The question was which of 10 crystals of the CsCl type had a maximum zone-centre phonon frequency without LO shift of 255.03 cm⁻¹, within 7.00 cm⁻¹. It was answered by PBEsol calculations in Quantum ESPRESSO, one candidate after another. Before the search, the bulk modulus of each candidate was already known from earlier calculations:

| candidate | bulk modulus (GPa) |
|---|---|
| TiFe | 211 |
| ZnRh | 200 |
| CoB | 350 |
| TlBr | 28 |
| RuSi | 277 |
| YAu | 96 |
| GaCo | 204 |
| ScAl | 81 |
| ScAu | 117 |
| ScCd | 78 |

The choice of the next candidate was guided by earlier results for crystals of the CsCl type: in these, a higher bulk modulus was mostly found together with a higher maximum zone-centre phonon frequency without LO shift.

1. First, GaCo was calculated, giving 245.48 cm⁻¹.
2. This was too low, so a crystal with a higher bulk modulus came next: TiFe, with a bulk modulus of 211 GPa. It gave 252.33 cm⁻¹.

This was the crystal that had been looked for, and the search ended after two runs.